For Ba3SrTe4 (Pm-3m), the strain along [110] under uniaxial stress is sought that gives a transverse strain of -0.277 % to within 0.060 %. Each setting is evaluated with PBEsol in the unnamed plane-wave code. Runs can be carried out at -2, -1, +1 and +2 %, and at no other settings.

The first run, at -1 %, gives 0.314 %. It is known that a crystal that is stretched in one direction usually shrinks across it. With the current value too high, the search therefore continues at +2 %, where the result is -0.623 %. The last two runs, joined by a straight line, point to roughly +0.9 %. Since +1 % is the nearest setting available, it is calculated next and gives -0.313 %. The result is close enough to the target value of -0.277 %, so the search ends after three runs.